The question is at which strain along [001] under uniaxial stress the density of NiPtSi2 (Pmc2_1) reaches 9.430 g/cm³, within 0.010 g/cm³. Calculations with PBE in the unnamed plane-wave code answer it. Calculations are available only at -4.5, -3, -1.5 and 0 %.

At 0 %, the first run yields 9.345 g/cm³. It is known that stretching a crystal usually lowers its density. As the current value is too low, the next run uses -3 % and gives 9.449 g/cm³. Since the target falls between the results at -3 % and 0 %, the next run is at -1.5 %, which gives 9.399 g/cm³. Neither -3 % nor -1.5 %, adjacent among the available settings, gives a result within the tolerance, although the target of 9.430 g/cm³ lies between them. The better of the two is -3 %, with 9.449 g/cm³. A straight line through both results meets the target at roughly -2.4 %.